The question addressed here is what biaxial strain in the (010) plane gives Mg2As2O7 (C2/m) a volume per atom of 11.917 Å³, to within 0.040 Å³. Each step is a calculation with PBE, carried out in the unnamed code. The available settings are limited to -3, -1.5, 0, +1.5 and +3 %.

Run 1 is at −1.5 % and gives 12.096 Å³. The current value is too high, and stretching a crystal usually gives it more volume. The search therefore continued with −3 %, which produced 11.924 Å³. This is within the tolerance of the target, so the search ends here.